# A search among crystals of three elements for a given Young's modulus

We searched among 15 crystals of three elements for one with a Young's modulus of 86.0 GPa, within 10.0 GPa, calculating the Young's modulus with SevenNet-0 in SevenNet 0.13.0 for one candidate at a time.

The table below lists the volume per atom of each candidate, as known from earlier calculations.

| candidate | volume per atom (Å³) |
|---|---|
| SrPt6B2 (P6/mmm) | 17.286 |
| YCo4Ni (P-6m2) | 13.827 |
| Hf2CN4 (P-3m1) | 12.266 |
| Y4AlN5 (I4/mmm) | 13.778 |
| TaVN2 (P-6m2) | 10.268 |
| Zr4CN (P2/c) | 17.242 |
| MgTiB4 (Pmmm) | 8.900 |
| V4AlSe8 (F-43m) | 20.907 |
| In2CuAu3 (P4mm) | 18.688 |
| AlGaO3 (Imma) | 9.382 |
| Hf2MoN3 (P-3m1) | 11.212 |
| Co2NiAg (P4mm) | 12.507 |
| LaScO3 (cubic perovskite) | 13.555 |
| ZrHfN2 (C2/m) | 11.990 |
| In5Sb2P3 (I-4m2) | 30.274 |

Among crystals of three elements, earlier results indicate that a larger volume per atom is mostly accompanied by a lower Young's modulus. This relation was used to select the next candidate. The initial calculation, for In5Sb2P3, gives 38.9 GPa. As the value lies below the target, the search continued with V4AlSe8, which has a smaller volume per atom of 20.907 Å³ and gives 70.4 GPa. A straight line through the last two results puts the target at a volume per atom of about 16.268 Å³. Of those left, Zr4CN comes nearest (17.242 Å³), and it gives 133.2 GPa. A straight line through the last two results puts the target at a volume per atom of about 19.997 Å³. Of the candidates left, In2CuAu3 comes nearest, with 18.688 Å³. It gives 24.4 GPa. Going by a linear estimate through the last two results, the target lies at a volume per atom near 17.869 Å³. Among the remaining crystals, SrPt6B2 is closest with 17.286 Å³, and it gives 88.8 GPa. SrPt6B2 meets the target with 88.8 GPa, after five runs in total.